The aim here is to find the strain along [110] under uniaxial stress at which ZrHfN2F2 (P-4m2) has a static permittivity of 32.5, give or take 0.2, using calculations with PBEsol in VASP. The choice is limited, as the calculations can be carried out only at 0, +1, +2 and +3 %.

The first run, at 0 %, gives 31.5. The search began at an extreme setting, and the result came out too low. That leaves settings on one side only. Trying +2 % next gives 33.7. If the last two results are joined by a straight line, the target lies at about +0.9 %. The nearest setting available, +1 %, gives 32.5. This falls within the tolerance of the target, and the search ends after three runs.

Below, the runs are listed one by one, in the same order as they were performed.

\begin{tabular}{lr}
\hline
strain (\%) & static relative permittivity \\
\hline
0 & 31.5 \\
2 & 33.7 \\
1 & 32.5 \\
\hline
\end{tabular}